Calculations with HSE06@PBE (GPAW 26.7.0) were used to establish which biaxial strain in its plane brings the band gap of LiBr (single layer) to 6.26 eV, with a tolerance of 0.01 eV. Before these calculations, the structures had been relaxed with PBEsol. At 0, +0.8, +1.6 and +3.2 %, and at no other setting, runs could be performed.

A value of 6.46 eV is obtained in the first run, at 0 %. At the outermost setting the value already exceeded the target, which leaves settings on one side only. Of these, +0.8 % is run next, with a result of 6.41 eV.

The linear estimate based on the last two runs is about +3.20 %. Running at the nearest available setting, +3.2 %, yields 6.26 eV. With this value inside the tolerance, the search is complete.